### Selecting from crystals that contain bismuth by band gap

The question here is which of 12 crystals that contain bismuth has a band gap of 2.82 eV, within 0.10 eV. The band gap is calculated one candidate at a time with r2SCAN+D3(BJ) in the unnamed code.

Previous calculations have established the mean nearest-neighbour distance of each candidate. These values are collected here.

\begin{tabular}{lrr}
\hline
candidate & structure & mean nearest-neighbour distance (Å) \\
\hline
BiBr & C2/m & 2.94 \\
KHf2BiO6 & C2/m & 2.08 \\
VBiC2 & P6\_3mc & 2.01 \\
Bi8Te9 & R-3m & 3.09 \\
BiTeCl & P6\_3mc & 2.99 \\
BiSbTe3 & P2/m & 3.05 \\
TaBiC2 & P6\_3mc & 2.12 \\
KZr2BiO6 & C2/m & 2.09 \\
BiSbTe3 & Cm & 3.03 \\
BiSbSe3 & C2/m & 2.68 \\
BiSBr & Pnma & 2.75 \\
KTi2BiO6 & C2/m & 1.97 \\
\hline
\end{tabular}

The choice of candidates is guided by earlier results for crystals that contain bismuth, in which a larger mean nearest-neighbour distance mostly came with a smaller band gap. The search begins with BiSBr. Its calculated band gap is 2.31 eV. That is below the target, so we choose BiSbSe3, whose mean nearest-neighbour distance of 2.68 Å is smaller. It gives 0.71 eV. For BiSbSe3 the value moved the wrong way, which shows that the mean nearest-neighbour distance is not the only factor. The search continues from here. Since the value is too low, the next candidate is KTi2BiO6, with a smaller mean nearest-neighbour distance of 1.97 Å. Its result is 2.83 eV. The result for KTi2BiO6, 2.83 eV, meets the target, so the search ends here.